Among 9 crystals of space group Cmmm, we look for one with a degree of spin polarisation near the Fermi level of 80.13 % within 2.00 %, calculating the degree of spin polarisation near the Fermi level with PW91 in FLEUR MaX-R8.1 for one candidate at a time. A relaxation with PBE provides the crystal structures used here.

The mean atomic mass of each candidate is already known and appears in the following table.

| candidate | mean atomic mass (u) |
|---|---|
| Mn2Ni2N | 48.25 |
| Fe5Ni | 56.32 |
| Ni3Pd | 70.62 |
| FeCoPt2 | 126.23 |
| Mn2Co2N | 48.35 |
| FeCo | 57.39 |
| FeCoNi2 | 58.04 |
| FeCoPd2 | 81.90 |
| Mn2Fe2N | 47.11 |

The choice follows a trend from earlier results for crystals of space group Cmmm: where the mean atomic mass is higher, the degree of spin polarisation near the Fermi level is mostly higher as well.

We begin with FeCo, which gives 62.92 %.

The result is too low. A higher mean atomic mass points to Ni3Pd, with 70.62 u, and the calculation gives 79.74 %.

The result matches the target within the tolerance, which identifies this crystal as the one sought.